This section searches 9 crystals of three elements for a minimum optical phonon frequency of 66 cm⁻¹ within 4 cm⁻¹. Each candidate is calculated in turn with PET-OMat-S in UPET 0.3.1. For each candidate, the bulk modulus is already known from earlier calculations:

| candidate | structure | bulk modulus (GPa) |
|---|---|---|
| Si5Sn2Pb | Pm | 57 |
| ZrCoSi2 | Pmn2_1 | 157 |
| NaInTe2 | R-3m | 28 |
| Ni2AgAu | C2/m | 145 |
| MnCuSe2 | P3m1 | 59 |
| FeNiSi4 | P4/mmm | 144 |
| Pt4SiGe | C2/m | 187 |
| BaSnO3 | cubic perovskite | 133 |
| Ti2CoCu | P4mm | 137 |

Among crystals of three elements, a higher bulk modulus mostly goes with a higher minimum optical phonon frequency, according to earlier results. The search uses this to pick the next candidate.

The search starts at ZrCoSi2, whose minimum optical phonon frequency is 124 cm⁻¹. Since the result is too high, the next candidate has a lower bulk modulus. We choose MnCuSe2 (59 GPa) and obtain 40 cm⁻¹. To bring the result up, we take a crystal with a higher bulk modulus, namely BaSnO3 at 133 GPa. Its result is 118 cm⁻¹. After three runs, the search ends without a match. The results so far and the rule that guides the search place the wanted crystal at a bulk modulus between 59 GPa and 133 GPa, yet none of the untried candidates falls in this range. The closest result is that of MnCuSe2, at 40 cm⁻¹.